This page records a search for the share of Cd replaced by In that gives MnCd2S3 (P3m1) a lattice parameter c of 9.969 Å, within 0.004 Å. All runs were made with SevenNet-l3i5+D3(BJ) in SevenNet. Runs may be carried out at 0, 5.56, 12.5 and 25 %, and at no other settings.

A starting run at 12.5 % yields 9.980 Å. The value is too high. Since the direction is not yet known, 0 % is tried next, and 9.955 Å is obtained. A straight line through the last two runs reaches the target at about 7.0 %. The nearest available setting, 5.56 %, gives 9.968 Å. The search ends at 5.56 %, where 9.968 Å is obtained, after three runs.

The runs described in this section are listed below in chronological order.

| share replaced (%) | c (Å) |
|---|---|
| 12.5 | 9.980 |
| 0 | 9.955 |
| 5.56 | 9.968 |